## Which biaxial strain in the (0001) plane gives Zr2Hf2Ti3N7 (R3m) the mean nearest-neighbour distance we want?

At which biaxial strain in the (0001) plane does the mean nearest-neighbour distance of Zr2Hf2Ti3N7 (R3m) reach 2.187 Å, within 0.001 Å? I answer this with PET-OMAD-S calculations in UPET. You can choose among -0.75, 0, +0.75 and +1.5 %, since these are the settings at which runs can be done.

I start at 0 % and get 2.181 Å.

The current result is too low. I use the fact that stretching a crystal usually moves its atoms apart to choose the side, and run +0.75 %. The result is 2.187 Å. This meets the target of 2.187 Å within the tolerance, and the search stops.